## Finding the biaxial strain in the (0001) plane that gives InHg (R-3m) the wanted strain normal to the plane

The task is to find out at which biaxial strain in the (0001) plane the strain normal to the plane of InHg (R-3m) equals 1.312 %, within 0.300 %, using calculations with PET-OMAD-S in UPET. One practical point before we go on: calculations can be done only at -2.4, -1.2, +1.2 and +2.4 %.

The calculation at +1.2 % comes first and gives -1.344 %. So far the value is too low. Here some physics helps: a crystal that is stretched in a plane usually gets thinner across it. Following that, we try -1.2 % and get 1.434 %. This falls within the tolerance, so the search is finished.